## Selection among crystals of three elements by maximum atomic spin moment

Calculations with PBE+U in VASP are used to find, among 10 crystals of three elements, one with a maximum atomic spin moment of 2.9 μB within 0.2 μB. Each calculation treats a single candidate. The following table lists the candidates together with their volume per atom, taken from earlier calculations.

```json
[
  {"candidate": "Ta2Fe4O9 (P1)", "volume per atom (Å³)": 11.71},
  {"candidate": "Li2Co2O3 (P4_32_12)", "volume per atom (Å³)": 10.56},
  {"candidate": "Mn3WO6 (P-1)", "volume per atom (Å³)": 12.52},
  {"candidate": "GdNiAg12 (Fm-3c)", "volume per atom (Å³)": 19.34},
  {"candidate": "GdAlPb (Cmcm)", "volume per atom (Å³)": 25.84},
  {"candidate": "Eu4BC4 (Pbam)", "volume per atom (Å³)": 21.51},
  {"candidate": "Na6Mn2O5 (P4_2/mnm)", "volume per atom (Å³)": 16.15},
  {"candidate": "Co2NiO4 (Imma)", "volume per atom (Å³)": 9.90},
  {"candidate": "SrEu2As4 (Fdd2)", "volume per atom (Å³)": 28.47},
  {"candidate": "Li2CrF5 (C2/c)", "volume per atom (Å³)": 10.94}
]
```

The selection relies on a trend found earlier for crystals of three elements: a larger volume per atom mostly accompanies a larger maximum atomic spin moment. The first candidate is GdNiAg12, whose maximum atomic spin moment comes out as 7.0 μB. This is too high, so a crystal with a smaller volume per atom is taken next: Co2NiO4, with a volume per atom of 9.90 Å³. It gives 2.5 μB. A linear estimate from the last two results puts the target near a volume per atom of 10.74 Å³. The closest remaining candidate is Li2Co2O3, with 10.56 Å³, which yields 2.6 μB. This is too low, so a crystal with a larger volume per atom is taken next: Ta2Fe4O9, with a volume per atom of 11.71 Å³. It gives 3.8 μB. The last two results, connected by a straight line, point to a volume per atom of about 10.85 Å³. The next candidate is therefore Li2CrF5, whose volume per atom of 10.94 Å³ is closest. Its result is 2.9 μB. This is the crystal that was looked for, and the search stops here.